Goal: find the share of Pb replaced by Ge at which the mean nearest-neighbour distance of PbO2 (rutile) equals 1.941 Å to within 0.002 Å. Method: PBE calculations in GPAW. The available settings are 0, 25, 50, 75 and 100 %. Values between them cannot be run.

We start at 50 %. The result is 1.945 Å. This is too high. One run does not show which direction to go, so a second run is made at 100 %. It gives 1.903 Å. The target lies between the results at 50 % and 100 %. So the next run is at 75 %, which lies between them. It gives 1.934 Å. Here the search stops without success. The closest result is 1.945 Å, from 50 %. It is one of two neighbouring settings, 50 % and 75 %, whose results lie on either side of the target of 1.941 Å. Neither is within the tolerance. A straight line between these two results meets the target at about 59 %.